We seek the share of Ti replaced by Zr for which the lattice parameter b of TiSiGe (Fdd2) equals 8.640 Å within 0.008 Å. The calculations are done with PBEsol using the unnamed code. Runs were possible only at the settings 0, 8.33, 12.5 and 25 %.

The starting point is 25 %. It gives 8.724 Å.
Since the first setting lies at one end of the range, a result that is too high leaves only one side open. The search moves to 8.33 %. This run gives 8.656 Å.
The last step went the right way but not far enough. The next run is at 0 %, further on. It gives 8.616 Å.
Neither 0 % nor 8.33 % gives a result within the tolerance. Their results lie on opposite sides of the target of 8.640 Å. The closest value is 8.656 Å, from 8.33 %. Linear interpolation between them gives approximately 5.0 %.

The table below lists all runs described above, in the order in which they were made.

| share replaced (%) | b (Å) |
|---|---|
| 25 | 8.724 |
| 8.33 | 8.656 |
| 0 | 8.616 |